The task is to pick from 11 point defects in crystals that contain bismuth the one whose substitution energy comes within 0.1 eV of 4.0 eV. Calculations with HSE06 in the unnamed plane-wave code are run for one candidate at a time. The change in volume per atom of every candidate is already known from earlier calculations, and the values are collected in the following table.

\begin{tabular}{lrrr}
\hline
candidate & crystal structure & defect & change in volume (\%) \\
\hline
Pt2Bi2O7 & Fd-3m & As-doped, cell of 44 atoms & 0.0 \\
MoBi6O12 & R-3 & Ge-doped, cell of 57 atoms & 0.7 \\
Bi & R-3m & As-doped, cell of 32 atoms & -1.1 \\
In2SnBi2 & C2/m & Cd-doped, cell of 30 atoms & -0.3 \\
BaBiO3 & R-3 & Se-doped, cell of 30 atoms & 5.4 \\
Ag4SnBi & F-43m & Sb-doped, cell of 24 atoms & -0.6 \\
La2BiO2 & I4/mmm & Mo-doped, cell of 25 atoms & 3.3 \\
Cu3BiSe4 & I-42m & Zr-doped, cell of 32 atoms & -0.9 \\
TaBiO4 & P-1 & Sb-doped, cell of 24 atoms & 0.3 \\
SrBi2O6 & P-31m & Se-doped, cell of 27 atoms & 4.7 \\
LiRuBi2O6 & P2\_1/c & Sn-doped, cell of 40 atoms & 0.0 \\
\hline
\end{tabular}

Among point defects in crystals that contain bismuth, earlier results show that a larger change in volume per atom mostly goes with a higher substitution energy. This trend helps us decide which candidate to try next.

Beginning with As-doped Bi, we find 0.2 eV. Since the result is too low, we choose Mo-doped La2BiO2, whose change in volume per atom of 3.3 % is larger. The calculation gives 4.0 eV. We have therefore found the crystal we were looking for, after two runs in total.